## Finding the share of Mg replaced by Zn that gives MgO (rock salt) a chosen Debye temperature

Here the Debye temperature of MgO (rock salt) should come out at 929.2 K, within 20.0 K. The unknown is the share of Mg replaced by Zn. We search for it with PBEsol runs in VASP. Runs are only possible at 0, 25, 50, 75 and 100 %.

The first run is at 100 %. It gives 495.2 K.
Starting at an extreme setting gave a value that was too low. Only one direction is now open. The next run uses 75 % and returns 573.8 K.
Closer, but not there yet. Going further, to 50 %, gives 666.6 K.
We have not gone far enough. The next run is at 0 %, a step further on. It returns 930.0 K.
That is close enough to 929.2 K. The search stops after four runs.